Search over share of Te replaced by S for a target mean nearest-neighbour distance in TaRhTe4 (single layer)

For TaRhTe4 (single layer), we searched for the share of Te replaced by S at which the mean nearest-neighbour distance equals 2.50 Å to within 0.02 Å, using PBE as implemented in VASP 6.6.1. The setting can take only the values 0, 25, 50, 87.5 and 100 %, and no other values were available for the calculations.

We started at 25 %, which gives 2.58 Å. This lies above the target. To learn in which direction the value changes, a second run was made at 87.5 %, giving 2.42 Å. Fitting a straight line to the last two points gives an estimate of about 56 %. The next run is at the nearest available setting, 50 %, and gives 2.51 Å. This is within the tolerance of the target, and the search ends here.